The aim is to find the pressure that gives SrHfO3 (cubic perovskite) a volume per atom of 13.73 Å³, within 0.03 Å³. This is worked out with a series of calculations using rSCAN in VASP. Results can be obtained for 0, 2, 4 and 8 GPa and nothing in between.

The search opens at 2 GPa, with a result of 13.64 Å³. Physics gives a clear hint here, since pressure lowers the volume per atom. As the value so far is too low, the next step is 0 GPa, which yields 13.79 Å³. The target of 13.73 Å³ turns out to lie in a gap between two neighbouring settings, 0 GPa and 2 GPa. Neither result is within the tolerance, so no setting qualifies. The closer one is 0 GPa, with 13.79 Å³, and a straight-line estimate between them places the target at about 0.8 GPa.